### Which thickness of a film with (110) faces gives the target mean nearest-neighbour distance in LiCl (rock salt)

The question is what thickness of a film with (110) faces brings the mean nearest-neighbour distance of LiCl (rock salt) to 2.44 Å, give or take 0.01 Å. It is settled by PBE+D3(BJ) calculations in VASP 6.6.1. The available settings are 3.6, 7.2, 10.7 and 14.3 Å, and no others.

First run at 7.2 Å: the result is 2.37 Å. That is too low, and one run does not show which way to go. A second run at 14.3 Å gives 2.44 Å. That meets the target of 2.44 Å within the tolerance, so no further runs are needed.